We look among 11 crystals of two elements for one whose mean nearest-neighbour distance is 2.66 Å, to within 0.03 Å. Each candidate is calculated separately with vdW-DF-cx in VASP.

The table lists the known mean atomic mass of each candidate.

| candidate | structure | mean atomic mass (u) |
|---|---|---|
| CuPd | R-3m | 85 |
| AlP | wurtzite | 29 |
| TiB2 | P6/mmm | 23 |
| ZnS | wurtzite | 49 |
| AlCu | R-3m | 45 |
| RuMo | WC type | 99 |
| SiSn | wurtzite | 73 |
| BN | P-6m2 | 12 |
| CdO | rock salt | 64 |
| Si7Ge | Amm2 | 34 |
| Ti3Cu | Cu3Au type | 52 |

Earlier results on crystals of two elements link the two properties. Where the mean atomic mass is higher, the mean nearest-neighbour distance is mostly larger as well, and this guides which candidate to try. ZnS first. Its mean nearest-neighbour distance is 2.33 Å. Too low. So next a crystal with a higher mean atomic mass: CdO, whose mean atomic mass is 64 u. It gives 2.36 Å. The result is below the target, so we move to a higher mean atomic mass. CuPd has 85 u and gives 2.62 Å. Below target. Next is RuMo, with a higher mean atomic mass of 99 u. Result: 2.71 Å. After four runs, the search ends without a match. The rule behind the search, together with the results, puts the mean atomic mass of the wanted crystal between 85 u and 99 u, and no candidate we have not yet tried lies in that interval. The nearest result was for CuPd, with 2.62 Å.